This section searches for the strain along [001] under uniaxial stress that brings the mean nearest-neighbour distance of Al5Ag3 (Amm2) to 2.8476 Å, to within 0.0004 Å, using EAM calculations in LAMMPS. The choice is limited to 0, +0.75, +1.5 and +2.25 %, since these are the only settings at which runs can be made.

The search starts at 0 %, with a result of 2.8558 Å. The first run used a setting at one end of the available range, and its result was too high. Only settings on one side of it remain, so the next run uses +1.5 %, which gives 2.8501 Å. A straight line through the last two runs reaches the target at about +2.16 %. The nearest available setting is +2.25 %, which gives 2.8478 Å. The target of 2.8476 Å is met at +2.25 %, with a value of 2.8478 Å, after three runs.